Which of the 11 films that contain gallium has an ionisation energy of 5.7 eV, to within 0.1 eV? The ionisation energy is calculated for one candidate at a time with PBEsol in VASP.

Each candidate's mean nearest-neighbour distance has already been calculated. The values are summarised in the table below.

| candidate | crystal structure | film | mean nearest-neighbour distance (Å) |
|---|---|---|---|
| Ga3AsP2(10-10) | – | 10 Å, As at the surface | 2.3459 |
| Ga3SbAs2(010) | Imm2 | 12.3 Å | 2.4831 |
| GaInTeS(100) | Pmn2_1 | 8.2 Å | 2.5791 |
| Al2Ga3Sb5(11-20) | R3m | 8.7 Å | 2.6475 |
| AlGa2AsP2(100) | I-4m2 | 5.9 Å | 2.3643 |
| GaIn4P5(100) | Imm2 | 4.1 Å | 2.4116 |
| GaIn2Sb2As(11-20) | P3m1 | 6.6 Å | 2.6448 |
| Ga2In3P5(100) | I-4m2 | 8.0 Å | 2.4302 |
| Ga4InSb5(11-20) | R3m | 8.8 Å | 2.6593 |
| GaInSb2(11-20) | R3m | 6.7 Å | 2.6946 |
| GaN(110) | zinc blende | 7.9 Å | 1.9000 |

Earlier results for films that contain gallium show that those with a larger mean nearest-neighbour distance mostly have a lower ionisation energy, and this guides the choice of the next candidate.

1. First, Ga4InSb5(11-20) is calculated, giving 4.6 eV.
2. The result lies below the target. We therefore move to a smaller mean nearest-neighbour distance and try GaN(110) (1.9000 Å), which gives 5.8 eV.

This is the crystal the search was looking for, so it ends here.